Adjusting the pressure to set the minimum optical phonon frequency of TaBe2 (cubic Laves)

For TaBe2 (cubic Laves), the goal is a minimum optical phonon frequency of 193.6 cm⁻¹ within 0.7 cm⁻¹, and r2SCAN calculations in the unnamed code are used to find the pressure that achieves it. Because the runs could be performed only at 0, 3, 6, 9 and 12 GPa, the search for the wanted value is restricted to these settings.

At 0 GPa, the initial run gives 178.4 cm⁻¹. With the first run at a limit of the range and its value too low, the search could move in one direction only. It turned next to 3 GPa, and the result was 182.9 cm⁻¹. A linear estimate from the last two runs points to about 10.1 GPa, so we run at 9 GPa, the closest available setting, and obtain 190.3 cm⁻¹. Following a linear estimate of about 11.7 GPa from the last two runs, we take the closest available setting, 12 GPa, which gives 193.3 cm⁻¹. This meets the target of 193.6 cm⁻¹ within the tolerance, and the search stops.

Each run described in this section appears in the table below, arranged in the order in which it was made.

```
pressure (GPa),min. optical phonon at Γ (cm⁻¹)
0,178.4
3,182.9
9,190.3
12,193.3
```